In this search, the setting that changes is the strain along [0001] under uniaxial stress, and the goal is an effective electron mass of 1.18 mₑ for Si2H2O3 (R-3), within 0.02 mₑ. All runs use rev-vdW-DF2 in VASP. The calculations can only be carried out at a fixed set of settings, namely -1.2, 0, +1.2 and +2.4 %.

The search opens at 0 %, with a result of 1.25 mₑ. Since the result lies above the target and one run says nothing about the trend, a second run follows at +2.4 %. The result is 1.48 mₑ. If the result changed in a straight line, the target would lie at about −0.7 %. The run at −1.2 %, the nearest available setting, gives 1.18 mₑ. With this, the target of 1.18 mₑ is met within the tolerance, and no further runs are needed.